# Selecting from crystals of space group P3m1 that contain carbon by formation energy

We seek, among 10 crystals of space group P3m1 that contain carbon, one with a formation energy of 0.345 eV/atom (tolerance 0.070 eV/atom). Candidates are calculated one by one with PBEsol in VASP. We begin with the volume per atom of each candidate, known from earlier calculations.

| candidate | volume per atom (Å³) |
|---|---|
| SiGe2Sn3C2 | 19.45 |
| TaSi2SnC2 | 14.12 |
| HfNbW4C6 | 10.67 |
| Ta3Nb4WC4 | 13.54 |
| Hf2NbC2N | 11.57 |
| HfTi2CN2 | 10.26 |
| TiTa4NbC6 | 10.81 |
| HfSnPbC | 21.10 |
| Si4Sn5C7 | 14.65 |
| Si3Sn3C2 | 17.51 |

We are guided by earlier results for crystals of space group P3m1 that contain carbon: where the volume per atom is larger, the formation energy is mostly higher as well.

First, Hf2NbC2N: -1.194 eV/atom. Since the value falls short of the target, we choose a larger volume per atom: SiGe2Sn3C2 (19.45 Å³), which gives 0.488 eV/atom. A linear estimate from the last two results gives a volume per atom of roughly 18.78 Å³. The closest remaining candidate is Si3Sn3C2, at 17.51 Å³, which gives 0.224 eV/atom. After three runs, the search ends without a match. The results and the guiding rule place the wanted volume per atom between 17.51 Å³ and 19.45 Å³, but no remaining candidate lies within these bounds. Closest was Si3Sn3C2, with 0.224 eV/atom.